**The pressure that gives FeNiPt2 (P4/mmm) a chosen volume per atom**

This entry records a search for the pressure at which FeNiPt2 (P4/mmm) attains a volume per atom of 13.80 Å³ to within 0.01 Å³, using SevenNet-l3i5 in SevenNet. For this question the available runs cover 0, 1.5, 3 and 4.5 GPa only.

A first calculation at 4.5 GPa returns 13.52 Å³.

So far the result is too low. It is known that pressure lowers the volume per atom, so 1.5 GPa is the natural next step, and it gives 13.71 Å³.

A linear estimate from the last two results puts the target near 0.1 GPa, so the next run is at 0 GPa, the closest setting available, and gives 13.80 Å³.

The result lies within the allowed deviation from the target, so the search ends after three runs.